# Finding the pressure at which LiScS2 (R-3m) reaches a set c-axis lattice thermal conductivity at 300 K

The aim is the pressure at which the c-axis lattice thermal conductivity at 300 K of LiScS2 (R-3m) comes to 7.5 W/(m K), within 0.2 W/(m K). The runs use PBEsol in GPAW. The accessible settings are limited to 0, 2, 4 and 8 GPa.

At 0 GPa, the first run yields 2.4 W/(m K). Starting from an end of the range gave a value that was too low. All remaining settings lie on one side, and 4 GPa is next. The result is 4.4 W/(m K). A straight line through the last two runs reaches the target at about 10.2 GPa. The nearest available setting, 8 GPa, gives 7.4 W/(m K). That result meets the target of 7.5 W/(m K) within the tolerance. The search stops after three runs.